# Picking from crystals that contain ruthenium a crystal with the right volume per atom

To find a crystal with a volume per atom of 13.48 Å³ (within 0.10 Å³) among 13 crystals that contain ruthenium, I ran PET-OMat-S calculations in UPET 0.3.1, one candidate after another.

Here are the candidates with their mean atomic mass, which we already know:

| candidate | structure | mean atomic mass (u) |
|---|---|---|
| SrRuO3 | Imma | 47.3 |
| CaRu4Sb12 | Im-3 | 112.1 |
| Pt4RuMoSi6 | Pm | 95.5 |
| TaIrRuGe | P4mm | 136.7 |
| La2TiRuO6 | P4/mmm | 52.3 |
| RuW | Pmma | 142.5 |
| Al6CoPtRu4 | P4/mmm | 68.3 |
| Hf2RuN3 | I4/mmm | 83.3 |
| Zr2VRu3Si3 | Amm2 | 69.0 |
| Ni2PtRuSi4 | Pm | 65.7 |
| Ru5Mo3 | Pmm2 | 99.2 |
| PtIr3Ru2Si3 | Amm2 | 117.6 |
| ZrCrRu2 | P4/mmm | 86.3 |

Past results for crystals that contain ruthenium show the mean atomic mass and volume per atom rising together for the most part, with a higher mean atomic mass generally meaning a larger volume per atom. That shaped the order of the search.

First up was Ru5Mo3, at 14.50 Å³. Too high, so I moved to a crystal with a lower mean atomic mass, namely ZrCrRu2 (86.3 u), which gave 15.47 Å³. The value for ZrCrRu2 moved away from the target rather than towards it, a sign that the mean atomic mass alone doesn't decide things. With the result too high, I turned to Al6CoPtRu4, which has a lower mean atomic mass (68.3 u), and obtained 13.43 Å³. This crystal fits the target, so no further candidates needed checking.